**Finding a crystal with a chosen formation energy among crystals that contain vanadium**

Which of 8 crystals that contain vanadium has a formation energy of -0.552 eV/atom, to within 0.040 eV/atom? We calculate the formation energy for one candidate at a time, using rev-vdW-DF2 in VASP.

From earlier calculations we have the mean nearest-neighbour distance for each candidate. These values are shown below.

```
candidate  structure  mean nearest-neighbour distance (Å)
VFeS2F2         Pmm2                               2.1113
VGe2SbTe5       P3m1                               2.8758
VSnSe2S2        P3m1                               2.5299
Zr2TiVS8       P-3m1                               2.4849
VGe2SbSe5       P3m1                               2.6960
VSe2             R3m                               2.4841
VGe2SbS5        P3m1                               2.5795
TiV2S6         P-31m                               2.3623
```

Earlier results for crystals that contain vanadium show that those with a larger mean nearest-neighbour distance mostly have a higher formation energy, and we use this to guide the choice among the candidates.

For VGe2SbSe5, our first candidate, the result is -0.318 eV/atom. This is too high, so we turn to a crystal with a smaller mean nearest-neighbour distance: VSnSe2S2, whose mean nearest-neighbour distance is 2.5299 Å. It gives -0.554 eV/atom. With this result the search ends, since the crystal matches the target of -0.552 eV/atom.